Our task is to find the pressure at which Ba2ZrTiO6 (P4/mmm) has a mean nearest-neighbour distance of 2.1656 Å, within 0.0030 Å. Calculations with PBEsol, run in Quantum ESPRESSO 7.5, will answer it. Only the settings 0, 4, 8, 12 and 16 GPa are open to calculation, and no values in between can be tried.

Our first calculation is made at 0 GPa. It gives 2.1715 Å. So far the value is too high. Physics gives a clear hint here: pressure usually brings the atoms closer together. Following that hint, we move to 4 GPa and obtain 2.1564 Å. Linear interpolation between 0 GPa and 4 GPa suggests the target of 2.1656 Å would be reached at about 1.6 GPa, but that is not one of the available settings. Neither 0 GPa nor 4 GPa lands within the tolerance. The closer one is 0 GPa, which gives 2.1715 Å.